This memo describes a search among 14 crystals of four elements for one with a volume per atom of 23.43 Å³, within 0.60 Å³. Candidates are calculated one by one with PET-MAD-S 1.6+D3(BJ) in UPET 0.3.1. The table below lists the known mean atomic mass for each candidate.

```
candidate            mean atomic mass (u)
AlGa2BP4 (Cm)                       37.64
Al7As2P3N2 (Cm)                     32.83
AsPN2Cl4 (Cm)                       34.46
Al3Ga2In5As10 (Pm)                  77.19
VInN2Cl2 (Cm)                       44.11
In4SbAs2P (Cm)                      95.23
Bi6Te3Se4S2 (Cm)                   134.45
ZrSn4Se2S8 (P3m1)                   65.37
BiSb3Te5Se (R3m)                   129.12
InBiSb4Te9 (Cm)                    130.62
Li2Mo6P3Cl3 (Pm)                    56.35
Bi2Sb4Te7Se2 (C2/m)                130.41
AlGa2SbP2 (P3m1)                    58.36
Ga3In3Sb2P4 (Cm)                    76.75
```

For crystals of four elements, earlier results indicate that the volume per atom is mostly larger where the mean atomic mass is higher. This trend is used to select the next candidate.

1. The search begins with In4SbAs2P. Its volume per atom is calculated as 28.78 Å³.
2. Since the result exceeds the target, the next candidate should have a lower mean atomic mass. This is AlGa2SbP2 (58.36 u), which gives 22.75 Å³.
3. A linear estimate from the last two results places the target near a mean atomic mass of 62.52 u. The closest remaining candidate is ZrSn4Se2S8, at 65.37 u. Its result is 23.47 Å³.

After three runs, ZrSn4Se2S8 is found to meet the target, with 23.47 Å³.